**A search by density among crystals of space group Pmm2**

Target: a density of 9.3 g/cm³, within 0.3 g/cm³. Candidates: 13 crystals of space group Pmm2. Method: PET-OMat-S in UPET, one calculation at a time.

Candidates and their known mean atomic mass:

```
candidate     mean atomic mass (u)
Mg2Cd2Te2SeS                  80.0
MnNi4Pt2Ru                    97.6
HfW2SiO10                     52.4
Sr2VInS6                      53.3
Zr3Ag3Au2                    123.9
NiPd2Rh                       93.6
NiCuIrRu                     103.9
ZrTa3Si4                      93.3
HfTi2VSi4                     54.7
Al2Ni3Cu3                     52.6
Al4NiRhRu2                    59.0
TaNb3N4                       64.5
NaScBi2As2                   106.0
```

Earlier data on crystals of space group Pmm2 help here. Those with a higher mean atomic mass tend to have a higher density. So the mean atomic mass points to the next candidate. The first candidate is Sr2VInS6. Its density comes out at 3.5 g/cm³. Since the result is too low, the next candidate has a higher mean atomic mass. This is MnNi4Pt2Ru, with 97.6 u. Its result: 12.6 g/cm³. Draw a straight line through the last two results. The target falls at a mean atomic mass of roughly 81.5 u. Next: Mg2Cd2Te2SeS, with 80.0 u. It gives 4.3 g/cm³. The last two results define a straight line. It meets the target near a mean atomic mass of 90.6 u. Closest left: ZrTa3Si4, at 93.3 u, giving 9.3 g/cm³. This is the crystal that was sought.